**Choosing the strain along [100] under uniaxial stress that gives ZnSnAsP (I2_12_12_1) a target volume per atom**

We search for the strain along [100] under uniaxial stress that gives ZnSnAsP (I2_12_12_1) a volume per atom of 23.73 Å³ within 0.01 Å³. The volume per atom is calculated with PET-MAD-S 1.6+D3(BJ) in UPET. Only the settings 0, +1.2, +2.4 and +3.6 % are available for calculation.

The search starts at 0 %, which gives 23.55 Å³.

The last result was too low. The relevant physical fact is that stretching a crystal usually gives it more volume. Accordingly, +1.2 % was chosen next. This run gave 23.64 Å³.

The last two runs, joined by a straight line, point to about +2.4 %. The closest available setting, +2.4 %, gives 23.74 Å³.

This result matches the target of 23.73 Å³ within the tolerance. The search ends here, after three runs.